The aim was to find the biaxial strain in the (001) plane at which the volume per atom of NbPS4 (I-4) reached 25.32 Å³, within 0.05 Å³. Calculations with PBE in SIESTA were used to answer this. Runs were possible only at the following settings: -2, -1, 0, +1 and +2 %.

A first calculation was made at +2 %. The result was 26.32 Å³. Because stretching a crystal usually gives it more volume, a result that was too high indicated which side to search next. The workflow ran 0 % and obtained 25.83 Å³.

A linear estimate from the last two runs put the target at about -2.1 %, so the next run was made at the nearest available setting, -2 %. It gave 25.31 Å³. This met the tolerance, and no further runs were needed. In total, three runs were made.